At which pressure does the lattice parameter c of InSiPb (P6_3/mmc) reach 6.366 Å, within 0.004 Å? Calculations with MACE-MPA-0 in MACE 0.3.16 should answer this. Only a fixed set of settings can be run here: 0, 0.5, 1 and 1.5 GPa.

The search begins at 0 GPa, with a result of 6.388 Å. So far the result is too high. We know that pressure usually shortens the lattice parameters. That points to 0.5 GPa, which gives 6.364 Å.

Close enough to the target of 6.366 Å. The search ends after two runs. For exactly 6.366 Å, interpolation between the runs gives roughly 0.458 GPa.